Setting biaxial strain in the (0001) plane to reach a given volume per atom in K4ZnP2 (R-3m)

Search over biaxial strain in the (0001) plane for K4ZnP2 (R-3m). Goal: volume per atom = 36.6 Å³ within 0.1 Å³. Runs: PET-OMat-S, UPET 0.3.1. Runs are available only at 0, +1.5, +3 and +4.5 %.

Start at 0 %. Result: 34.9 Å³. Value so far is too low. Since stretching a crystal usually gives it more volume, the next setting is +3 %, which gives 36.7 Å³. That meets the tolerance. No further runs needed. Interpolated setting for exactly 36.6 Å³: about +2.83 %.